## Finding the right pressure for a chosen volume per atom in YCoIr4 (Cmmm)

At which pressure does the volume per atom of YCoIr4 (Cmmm) reach 16.22 Å³, within 0.04 Å³? Calculations with PET-OMat-S in UPET can answer this. Runs were possible at a fixed set of settings only. These were 0, 2.5, 5 and 10 GPa.

We start at 0 GPa. The result is 16.60 Å³. The current value is too high. Here the physics helps, since pressure lowers the volume per atom. The next setting is therefore 5 GPa. It gives 16.21 Å³. The target is reached, and the search ends after two runs.